Which of the 11 crystals that contain aluminium has a cohesive energy of 3.90 eV/atom? A result within 0.10 eV/atom is accepted, and the cohesive energy is obtained for each candidate separately from RPA@HF calculations in VASP 6.6.1. Prior to these calculations, each crystal structure was relaxed with r2SCAN.

The search is guided by the mean atomic mass, which is known for each candidate and given in the table below.

```
candidate	structure	mean atomic mass (u)
LiAlTe2	P3m1	72.3
AlAgSe2	P3m1	73.2
AlN	R3m	20.5
Li3Al2GaO6	Cm	20.0
BeAl2SiN4	I-42m	18.4
ZnAlSbSe	R3m	73.3
LiAlO2	R-3m	16.5
LiAlO2	R3m	16.5
BeAl2SiAs4	I-42m	48.8
BeAl2SiP4	I-42m	26.9
AlAgSe2	P-4m2	73.2
```

The selection is guided by earlier results for crystals that contain aluminium, in which a higher mean atomic mass mostly accompanies a lower cohesive energy.

A first calculation is made for Li3Al2GaO6, giving 4.78 eV/atom.

Since the result exceeds the target, the next candidate should have a higher mean atomic mass. BeAl2SiAs4 is chosen (48.8 u), and 3.49 eV/atom is obtained.

As the result is too low, BeAl2SiP4 is taken next, its mean atomic mass of 26.9 u being lower. The calculation gives 3.93 eV/atom.

This crystal meets the target within the tolerance, and no further candidates are examined after three runs.